## In-plane stress of AlFe2Sn (Heusler) as a function of biaxial strain in the (001) plane

This search seeks the biaxial strain in the (001) plane at which the in-plane stress of AlFe2Sn (Heusler) equals −3.479 GPa within 0.600 GPa, computed with PBEsol in the unnamed plane-wave code. The accessible settings are restricted to -2, -1, +1 and +2 %.

We begin at +1 % and obtain 2.920 GPa.

The current value is too high, and more stretching needs more tensile stress. The search therefore moves to −1 %, with −3.059 GPa.

This is within tolerance, and the search ends.